At which thickness of a film with (110) faces does the ionisation energy of AgGaS2 (I-42d) come to 6.005 eV, within 0.020 eV? This question is addressed by PBEsol calculations performed with VASP. The settings considered here are limited to 4, 6, 8 and 10 Å.

An initial run at 4 Å yields 6.293 eV. With the extreme setting yielding an excessive value in the first run, the remaining candidates all lie on a single side. The subsequent calculation at 8 Å returns 5.963 eV. The results at 4 Å and 8 Å bracket the target. A run at 6 Å, lying between the two, returns 6.015 eV. This value meets the target within the tolerance, and no further calculations are required.